Among 11 films that contain phosphorus, we search for one with an ionisation energy of 7.003 eV, within 0.060 eV, calculating each candidate in turn with HSE06@PBE in GPAW 26.7.0. We take the structures as relaxed with PBEsol and do not relax them again.

The table below shows the band gap of every candidate, taken from earlier calculations.

```
candidate,crystal structure,film,band gap (eV)
BaNaP(10-10),P-62m,20.4 Å,1.171
Al2SbP(11-20),P3m1,12.3 Å,1.395
AlGaAsP(11-20),–,"8 Å, As at the surface",1.734
Al5InAs3P3(010),Cm,6.0 Å,1.011
Mg3P2(11-20),P-3m1,12.4 Å,1.631
Al3In2P5(100),Imm2,4.0 Å,2.806
AlGaSbP(11-20),R3m,4.1 Å,2.315
LiZnPS4(100),I-4,11.4 Å,3.778
ZnPbPF(100),P4/nmm,5.9 Å,1.371
B10Sb2P3N5(11-20),–,"7 Å, Sb at the surface",1.229
GaInP2(100),Pmn2_1,10.0 Å,1.683
```

Among films that contain phosphorus, a larger band gap mostly goes with a higher ionisation energy, according to earlier results. The search uses this to pick its next candidate.

We begin with AlGaSbP(11-20), which gives 5.708 eV. To raise the value, we try LiZnPS4(100), with a band gap of 3.778 eV, which is larger. It returns 7.015 eV. This is the crystal the search is after, found after two runs.